At what strain along [010] under uniaxial stress is the uniaxial stress of WMo2S6 (Cm) equal to 2.2 GPa, within 0.4 GPa? We settle this with MACE-MPA-0+D3(BJ) calculations in MACE. Only the settings -1.5, -0.75, +0.75 and +1.5 % can actually be computed here.

A first run at -0.75 % comes out at -2.2 GPa. The current value is too low. From physics, more stretching needs more tensile stress, so the search moves on to +0.75 %. The result is 2.0 GPa. This lands close enough to 2.2 GPa, and we stop.